# Tuning the strain normal to the plane of ZnAu4 (R-3m) by biaxial strain in the (0001) plane

We want to find the biaxial strain in the (0001) plane at which ZnAu4 (R-3m) has a strain normal to the plane of 0.96 %, within 0.30 %. The runs are done with PBE, using SIESTA. The calculations are limited to a fixed set of settings, namely -2.4, -1.2, +1.2 and +2.4 %, and no values in between are available.

Starting at −2.4 %, we find 2.19 %. The value so far is too high. Since a crystal that is stretched in a plane usually gets thinner across it, the next setting should lie on the side this indicates, and so we take +1.2 %, which gives −1.29 %.

If we draw a straight line through the last two points, it meets the target near −1.1 %. We take −1.2 %, the closest setting we have, and obtain 1.12 %. The result is close enough to the target of 0.96 %, and no further runs are needed.